This experiment determines, with PBE in VASP, the pressure at which RbAsF6 (R-3) has a density within 0.070 g/cm³ of 4.484 g/cm³. No setting other than 0, 3, 6 and 12 GPa can be used in the runs.

Starting at 0 GPa, the calculation yields 3.165 g/cm³.

The current result is too low. It is known that pressure raises the density, so the search moves to 6 GPa, where the value is 4.102 g/cm³.

The step went in the right direction but not far enough, so the next run is at 12 GPa, further on. It gives 4.517 g/cm³.

This is within the tolerance, and the search ends.

Exactly 4.484 g/cm³ would, by interpolation, correspond to about 11.52 GPa.